Which of 13 crystals that contain sulfur has a minimum direct gap of 0.7 eV, within 0.1 eV? We calculate the minimum direct gap with mBJ in VASP, one candidate at a time. The crystal structures had been relaxed beforehand with r2SCAN. We already know the mean atomic mass of all candidates, as the following table shows.

| candidate | structure | mean atomic mass (u) |
|---|---|---|
| Zn2HgSe2S | Imm2 | 86.9 |
| SnS2 | I-42d | 60.9 |
| Zn5SeS4 | I-4m2 | 53.4 |
| HgS | P6_3mc | 116.3 |
| HfZnAu2S4 | I-42m | 95.8 |
| PbS | NiAs type | 119.6 |
| LiCdAgSiS4 | I-4 | 47.9 |
| Zn2BeSeS2 | I-4m2 | 47.1 |
| In4Cu4Se7S | Imm2 | 81.1 |
| TiSn3S8 | R-3m | 55.0 |
| TiSn3Se2S6 | C2 | 62.9 |
| Mg4Te2SeS | P3m1 | 57.9 |
| Cd2HgSeS2 | Imm2 | 94.8 |

We can use what earlier results tell us about crystals that contain sulfur. In these, the ones with a higher mean atomic mass mostly have a smaller minimum direct gap, and this steers the search.

Our first calculation is for HfZnAu2S4, with a result of 1.7 eV. The result is above the target. We therefore move to a higher mean atomic mass and try HgS (116.3 u), which gives 0.7 eV. This is the crystal that meets the target, found after two runs.